# Search over biaxial strain in the (001) plane for a target density of PdSe (P4_2/m)

Search over biaxial strain in the (001) plane for PdSe (P4_2/m). Target density: 7.72 g/cm³ within 0.02 g/cm³. Each run is a PET-OMAD-S calculation in UPET 0.3.1. The available settings are -3, -1.5, 0, +1.5 and +3 %. No others can be run.

The first run is at 0 %. It gives 7.91 g/cm³.
Current value: too high. Since stretching a crystal usually lowers its density, the search moves toward +1.5 %. The run at +1.5 % gives 7.81 g/cm³.
By a straight line through the last two results, the target lies near +2.8 %. +3 % is the closest setting available. It yields 7.71 g/cm³.
This lies within the tolerance. The search ends.